Adjusting the biaxial strain in the (001) plane to set the maximum zone-centre phonon frequency without LO shift of Y2C3N6 (C2/m)

This section asks which biaxial strain in the (001) plane gives Y2C3N6 (C2/m) a maximum zone-centre phonon frequency without LO shift of 2110 cm⁻¹, within 2 cm⁻¹. Each run is a PET-OMAD-S calculation in UPET 0.3.1. The calculations are limited to a fixed set of settings, namely -4.5, -3, -1.5 and 0 %.

Our first run is at 0 % and gives 2085 cm⁻¹. Next came -3 %, which gave 2109 cm⁻¹. It was chosen because the first run, made at the outermost setting, had produced a value that was too low, leaving only the settings on one side. That is within the tolerance, so the search stops here.